This search asks which of 11 crystals that contain nickel reaches a density of 8.330 g/cm³, within 0.200 g/cm³. The density is computed for a single candidate at each step, with PET-OMAD-S in UPET 0.3.1.

Below, each candidate is listed with its mean atomic mass, which we already know.

<table>
<tr><th>candidate</th><th>structure</th><th>mean atomic mass (u)</th></tr>
<tr><td>NiIrSi2</td><td>Pmm2</td><td>76.8</td></tr>
<tr><td>La2ZnNiO6</td><td>R-3</td><td>49.8</td></tr>
<tr><td>ScGaNi2</td><td>Heusler</td><td>58.0</td></tr>
<tr><td>NiPdGe2</td><td>P2_1/m</td><td>77.6</td></tr>
<tr><td>TaGaNi2</td><td>Heusler</td><td>92.0</td></tr>
<tr><td>NiW2B2</td><td>Immm</td><td>89.6</td></tr>
<tr><td>CoNiSi2</td><td>Pmc2_1</td><td>43.4</td></tr>
<tr><td>Ta3NiSi4</td><td>Pm</td><td>89.2</td></tr>
<tr><td>NiGe</td><td>Pnma</td><td>65.7</td></tr>
<tr><td>HfNi2Sn</td><td>Heusler</td><td>103.6</td></tr>
<tr><td>NiSi3P4</td><td>I-42m</td><td>33.4</td></tr>
</table>

For crystals that contain nickel, earlier results suggest a simple guide: a higher mean atomic mass usually comes with a higher density.

Our first calculation is for NiW2B2, and it gives a density of 14.622 g/cm³. With the result above the target, the next choice is CoNiSi2, which has a lower mean atomic mass of 43.4 u. Its result is 6.229 g/cm³. Drawing a straight line through the two latest results suggests a mean atomic mass of about 55.0 u. The closest remaining candidate is ScGaNi2 (58.0 u), which gives 7.281 g/cm³. A straight line through the last two results puts the target at a mean atomic mass of about 72.6 u. Of the crystals left, NiIrSi2 comes nearest, at 76.8 u, and gives 10.249 g/cm³. From a straight line through the last two points, the target should sit at a mean atomic mass of about 64.6 u. NiGe, at 65.7 u, is the closest one left and gives 8.321 g/cm³. That lies close enough to 8.330 g/cm³, so this is the crystal the search was meant to find.